The aim is a density of 12.455 g/cm³ for Rh (fcc), within 0.010 g/cm³, and the setting to vary is the strain along [110] under uniaxial stress. Each run is a PBEsol calculation in SIESTA 5.4.2. For this question I work with the settings -1, 0, +1 and +2 % only, because those are the ones at which a run can be done.

To start, I take 0 % and get 12.581 g/cm³. The value so far is too high. Since stretching a crystal usually lowers its density, I move to +1 %, which gives 12.517 g/cm³. A straight line through the last two runs reaches the target at about +2.0 %. The nearest setting available is +2 %, which gives 12.454 g/cm³. That meets the target 12.455 g/cm³ within the tolerance, and I stop.